We search for the strain along [11-20] under uniaxial stress that brings the volume per atom of Se (P3_221) to 24.551 Å³ within 0.020 Å³, using PBE+D3(BJ) in VASP. We can run calculations only at -0.8, 0, +0.8 and +1.6 %.

A first calculation at 0 % returns 24.433 Å³.

The current result is too low, and stretching a crystal usually gives it more volume. The search therefore tries +0.8 % next and obtains 24.537 Å³.

This is close enough to 24.551 Å³ to meet the tolerance, so no further runs follow.